Here we look for a crystal among 17 crystals that contain germanium with a maximum zone-centre phonon frequency without LO shift of 902.8 cm⁻¹, within 30.0 cm⁻¹, calculating the maximum zone-centre phonon frequency without LO shift with PET-OMat-S in UPET 0.3.1 candidate by candidate. The table below lists the mean nearest-neighbour distance of each candidate, taken from earlier calculations.

| candidate | mean nearest-neighbour distance (Å) |
|---|---|
| Mo3Ge5Sn2 (I-4m2) | 2.5474 |
| MgGeN2 (P3m1) | 1.8927 |
| GeO2 (P4_12_12) | 1.7654 |
| SiGeSn2N4 (Pmc2_1) | 1.9157 |
| HfTi7Si7Ge (Pm) | 2.5102 |
| GePbTeS (R3m) | 2.8469 |
| In2Ge2O7 (C2/m) | 1.8387 |
| Si4GeSn2C5 (P3m1) | 1.9824 |
| HfSi5Ge3C3 (P3m1) | 2.1663 |
| Si5Ge5Sn2 (P3m1) | 2.4477 |
| Si2Ge (Imma) | 2.3852 |
| NiIrGe2 (Pmc2_1) | 2.4177 |
| Ge3Sn (P-4m2) | 2.5694 |
| CoNi3Si3Ge (Pm) | 2.2986 |
| PtGe (Pnma) | 2.5138 |
| W4MoSi7Ge3 (Cm) | 2.6212 |
| Ni3Mo3SiGe2 (P-6) | 2.4079 |

Among crystals that contain germanium, a larger mean nearest-neighbour distance has mostly gone with a lower maximum zone-centre phonon frequency without LO shift in earlier results. That is a useful guide for picking the next candidate.

1. First up is Si2Ge, with a result of 488.8 cm⁻¹.
2. The value falls short, so the search turns to MgGeN2, whose mean nearest-neighbour distance is smaller at 1.8927 Å. Its result is 787.6 cm⁻¹.
3. Since the result is below the target, a crystal with a smaller mean nearest-neighbour distance comes next. GeO2, at 1.7654 Å, gives 889.1 cm⁻¹.

This crystal is within the tolerance, and the search is complete.